Among 15 crystals of space group Cmmm, one with a formation energy of -1.96 eV/atom is sought. The tolerance is 0.09 eV/atom. Candidates are calculated one after another with PBE in CP2K.

For each candidate, the volume per atom is already known from previous calculations. The table collects these values.

```
candidate   volume per atom (Å³)
ScNbN2O                   16.515
CaAl8CdCo2                18.141
TiSi3O8                    8.721
TiGeO4                    10.345
V2O5                      11.645
HfNb2Pb3O9                13.846
TaAg                      17.817
CaMgScGe2                 22.233
TiNbW2O8                  11.331
Nb2WO8                    12.059
TaAsO4                    12.384
Sr3Zr2HfO9                14.483
ZnHgO2                    16.021
MoSiO4                     9.555
BiSbO4                    15.268
```

For crystals of space group Cmmm, earlier results link volume per atom and formation energy. A higher value of one mostly comes with a higher value of the other. The choice of candidates follows this. The first candidate is TiGeO4. Its formation energy comes out as -2.25 eV/atom. Too low a value calls for a larger volume per atom. The next candidate is TiNbW2O8, at 11.331 Å³. The result is -2.34 eV/atom. The value for TiNbW2O8 moved away from the target. This shows that the volume per atom is only part of the picture. The search proceeds. Since the result was too low, I moved to a crystal with a larger volume per atom, TaAsO4 (12.384 Å³), and got -1.98 eV/atom. This value is close enough to the target. No further crystal is checked.